This report tracks a search for the share of Ru replaced by Os that brings the mean nearest-neighbour distance of TaRu (Imma) to 2.6871 Å within 0.0008 Å, using PET-MAD-S 1.6 in UPET. Only the settings 0, 25, 50, 75 and 100 % are available for runs.

The first run, at 75 %, gives 2.6983 Å. This is too high, and one run does not show which way to go, so a second run follows at 100 %. It gives 2.7021 Å.

By a straight line through the last two points, the target lies near 1 %. At 0 %, the closest available, the result is 2.6865 Å. This is close enough to the target, and the search ends after three runs.